### Finding the biaxial strain in the (0001) plane that gives GaAlN2 (P3m1) a target band gap

At which biaxial strain in the (0001) plane does the band gap of GaAlN2 (P3m1) reach 2.990 eV, within 0.020 eV? We answer this with LDA calculations in SIESTA. The choice of setting is limited to 0, +0.8, +1.6 and +2.4 %.

The search begins at 0 %, which gives 3.078 eV. The first run used a setting at one end of the range. Its result was too high. Only settings on one side remain, so the next run uses +1.6 %. It gives 2.962 eV. Next is +0.8 %, which lies between 0 % and +1.6 %, where the target is bracketed. It gives 3.041 eV. The target of 2.990 eV lies between the results for +0.8 % and +1.6 %, which are neighbouring settings. Neither result is within the tolerance. The closest is +1.6 %, with 2.962 eV. A straight line between the two results reaches the target at about +1.32 %.

The full list of runs is given below, in run order.

```
strain (%)  band gap (eV)
0                   3.078
1.6                 2.962
0.8                 3.041
```